Among 15 crystals that contain tin, the task is to identify a crystal whose elastic constant C12 equals 21 GPa within 3 GPa. Each candidate in turn is calculated with PBEsol in the unnamed plane-wave code. Earlier calculations give the volume per atom for each candidate, as shown in the following table.

| candidate | volume per atom (Å³) |
|---|---|
| NiAuSn4 (P4/mmm) | 22.306 |
| SiSn4 (R-3m) | 31.648 |
| Sr2MnSnO6 (P-3m1) | 13.864 |
| CaSnO2 (P4mm) | 17.489 |
| InAg6Sn (P-6m2) | 17.956 |
| ZnSnO3 (R3c) | 11.268 |
| Ge11Sn (P3m1) | 23.760 |
| Zn4SiSnO8 (I-4) | 12.308 |
| Sn4Te3Se (R3m) | 30.404 |
| SiSn (R-3m) | 26.693 |
| LiAgAuSn (F-43m) | 17.537 |
| Ti12GaIn2Sn (P-6m2) | 17.006 |
| CdSn4S5 (I4) | 23.039 |
| InAuSn (I4/mmm) | 22.628 |
| In2Au2Sn (P-3m1) | 23.194 |

Earlier results for crystals that contain tin indicate that a larger volume per atom mostly goes together with a lower elastic constant C12. The choice of candidates was based on this. The first calculation is made for NiAuSn4 and gives 78 GPa. The value exceeds the target, and the search therefore moves to a larger volume per atom. For Sn4Te3Se, with a volume per atom of 30.404 Å³, the result is 19 GPa. With this result the search is complete: this crystal is the one that was looked for, and it took two runs to find it.